For CoN (zinc blende), the biaxial strain in the (110) plane required to bring the strain normal to the plane to 3.1 %, within 0.3 %, was established by a series of PBEsol calculations with SIESTA. Only the settings -2, -1, +1 and +2 % could be sampled in the calculations.

A value of -2.6 % resulted from the initial run at +2 %. The value obtained so far was too low. Since a crystal that is stretched in a plane usually gets thinner across it, the search moved to +1 %, which gave -1.3 %. The target is reached at about -2.4 % according to a straight line through the last two results. At -2 %, the closest available setting, 2.9 % was found. The target of 3.1 % is thus met within the tolerance, and the search was concluded after three runs.